Adjusting biaxial strain in the (001) plane to reach a target minimum direct gap in BaClF (P4/nmm)

Goal: find the biaxial strain in the (001) plane at which the minimum direct gap of BaClF (P4/nmm) equals 6.969 eV to within 0.005 eV. Method: HSE06@PBE calculations in GPAW 26.7.0. The structures used here are not relaxed with the same method. They were relaxed earlier with PBE. Only the following settings can be used in a run: 0, +0.8, +1.6 and +2.4 %.

Run 1 is at 0 % and gives 6.868 eV. The result of the first run, made at the edge of the range of settings, was below the target. This leaves settings on one side only. Of these, +0.8 % is run next, with the result 6.903 eV. A straight line through the last two runs reaches the target at about +2.31 %. The nearest available setting is +2.4 %, and it gives 6.966 eV. The value is close enough to the target of 6.969 eV, so no further run is needed.

The following table summarizes every run above, listed in the sequence in which it was done.

| strain (%) | minimum direct gap (eV) |
|---|---|
| 0 | 6.868 |
| 0.8 | 6.903 |
| 2.4 | 6.966 |